For HfZnCu2S4 (I-42m), we search for the biaxial strain in the (001) plane that brings the volume per atom to 19.01 Å³. A result within 0.02 Å³ counts as a match. The method is PBEsol+U, and the program is VASP. The runs are limited to -0.8, 0, +0.8 and +1.6 %.

The first run is at 0 %. It gives 19.05 Å³.

It is known that stretching a crystal usually gives it more volume. The current value is too high, so the next setting was -0.8 %. This run gave 18.96 Å³.

Between -0.8 % and 0 % there is no other setting. The target of 19.01 Å³ lies between their results, but neither is within the tolerance. The closest is 0 %, with 19.05 Å³. A linear estimate gives about -0.36 %.